At which share of Si replaced by Sn does the volume per atom of SiGe (zinc blende) reach 23.03 Å³, within 0.40 Å³? I answer this question with r2SCAN calculations in VASP. I can only run the calculation at the following settings: 0, 25, 50, 75 and 100 %.

The first run, at 75 %, gives 26.73 Å³. That is too high, and a single run does not tell me which way to go, so I make a second run at 50 %. It gives 24.83 Å³. A linear estimate based on the last two runs gives about 26 %. Since 25 % is the nearest setting available, I run it and find 23.07 Å³. With this I have reached 23.03 Å³ within the tolerance, after three runs in all.